**Identification of a crystal with a target mean nearest-neighbour distance among crystals that contain platinum**

Which of 11 crystals that contain platinum has a mean nearest-neighbour distance of 2.7235 Å, within 0.0200 Å, was determined by calculating the mean nearest-neighbour distance of the candidates one by one with PET-OMat-S in UPET. The mean atomic mass of each candidate, which is already known, is listed in the following table.

```
candidate    structure  mean atomic mass (u)
Ni2Pd3PtSi3       Amm2                  79.6
FePt3B4             Pm                  85.5
KPtS6I           P-31c                  61.5
Co3PtSi3Ge          Pm                  66.1
NiPtRu2          P-6m2                 114.0
Co3PtRu2Si3       Amm2                  73.1
LiPdPt6         P4/mmm                 160.5
Co3Cu2Pt2       I4/mmm                  99.2
MnCr2Ni2Pt3       Cmmm                 107.7
Zr2NiPt           Amm2                 109.1
Fe2NiPtB2         Fmm2                  64.5
```

Candidates were selected with the help of earlier results for crystals that contain platinum, which show that a higher mean atomic mass mostly coincides with a larger mean nearest-neighbour distance.

A value of 2.3180 Å was obtained for the first candidate, Co3PtSi3Ge.

The result lay below the target. Accordingly, a candidate with a higher mean atomic mass was selected, namely NiPtRu2 (114.0 u), which gave 2.5938 Å.

This result is too low, so a crystal with a higher mean atomic mass was chosen next: LiPdPt6, whose mean atomic mass is 160.5 u. It gave 2.7361 Å.

With this value, the crystal sought was found, and no further candidates were examined.